The study seeks the strain along [110] under uniaxial stress at which Nb3Rh (Pm-3n) has a volume per atom of 16.85 Å³, within 0.01 Å³. We run PET-OMAD-S in UPET to find it. Runs are available at -1.5, 0, +1.5 and +3 % and at no other setting.

The search begins at -1.5 %, which gives 16.60 Å³. With the value too low, the study turns to the side that the physics favours, because stretching a crystal usually gives it more volume. It runs +1.5 % and obtains 16.76 Å³. A straight line through the last two runs reaches the target at about +3.2 %. The nearest available setting, +3 %, gives 16.85 Å³. With this the search reaches 16.85 Å³ within the tolerance and stops.